At which biaxial strain in the (11-20) plane does the density of Si (P6_3/mmc) equal 2.45 g/cm³, within 0.01 g/cm³? Calculations with r2SCAN in VASP settle it. Settings are fixed in advance. They are -3.6, -2.4, -1.2 and 0 %, and runs are possible at these only.

A first calculation at 0 % gives 2.32 g/cm³.

So far the result is too low. Since stretching a crystal usually lowers its density, the search moves to -1.2 %. That run gives 2.36 g/cm³.

The last two runs define a straight line. It meets the target near -3.9 %. The run is made at -3.6 %, the nearest setting, and gives 2.45 g/cm³.

This is within the tolerance. The search ends.